We look for a Debye temperature of 466.18 K, within 9.00 K, among 12 crystals that contain tungsten. The candidates are calculated one after the other with PET-OMat-S, run in UPET 0.3.1.

Earlier calculations provide a useful starting point. The table lists the mean nearest-neighbour distance of every candidate.

```
candidate,structure,mean nearest-neighbour distance (Å)
NbW8,I4/mmm,2.750
ZrWSi,P3m1,2.539
HfTa4W2C7,R3m,2.219
CuIrW2,Pmm2,2.721
WP,WC type,2.466
NbPtIrW5,Pmm2,2.590
TiNi3Ir3W,Pmm2,2.624
TaAlW5Mo,R3m,2.723
TiAl2Co4W,P4/mmm,2.539
Ta2Nb2WSi5,R-3m,2.556
W2SiGeO8,Cmm2,1.888
TiCrWN3,P3m1,2.092
```

Among crystals that contain tungsten, a larger mean nearest-neighbour distance has mostly gone with a lower Debye temperature in earlier results. This helps us decide which candidate to try. We start the search with CuIrW2 and obtain 316.82 K. We are below the target, so the next crystal should have a smaller mean nearest-neighbour distance. HfTa4W2C7 fits, with 2.219 Å, and gives 529.63 K. A straight line through the last two results puts the target at a mean nearest-neighbour distance of about 2.369 Å. Of the crystals left, WP comes nearest, with 2.466 Å. It gives 465.22 K. That is close enough to 466.18 K, and the search ends with this crystal.